The question here is which share of Pd replaced by Au gives SrPd2Ge2 (I4/mmm) a volume per atom of 20.22 Å³, within 0.08 Å³. It is answered by a series of r2SCAN calculations in VASP. Calculations are available only at the settings 0, 25, 50, 75 and 100 %.

The first run, at 50 %, gives 20.60 Å³. This is too high. A single run does not show which way the setting should move, so a second run is made at 100 %. It gives 21.44 Å³. The last two results, joined by a straight line, point to about 27 %. Since the nearest available setting is 25 %, the next run is made there. It gives 20.26 Å³. That result is within the tolerance, and the search is complete after three runs.

The complete sequence of runs is shown in the table that follows, from first to last.

```
share replaced (%),volume per atom (Å³)
50,20.60
100,21.44
25,20.26
```